The volume per atom of MgZn2Cd2S5 (R3m) should come to 22.08 Å³, within 0.10 Å³. The question is which pressure achieves this, and PBE calculations in VASP 6.6.1 settle it. Runs were possible at a fixed set of values, namely 0, 2, 4 and 6 GPa.

We start at 0 GPa. The result is 23.06 Å³.
The result is too high. Basic physics says that pressure lowers the volume per atom. This makes 4 GPa the sensible next setting. It returns 21.72 Å³.
A straight line through the last two runs reaches the target at about 2.9 GPa. The nearest available setting is 2 GPa, which gives 22.33 Å³.
The search stops here with no setting that fits. Neighbouring settings 2 GPa and 4 GPa give results on either side of 22.08 Å³. Neither is within the tolerance. Setting 2 GPa comes closest, with 22.33 Å³. Linear interpolation puts the target at around 2.8 GPa.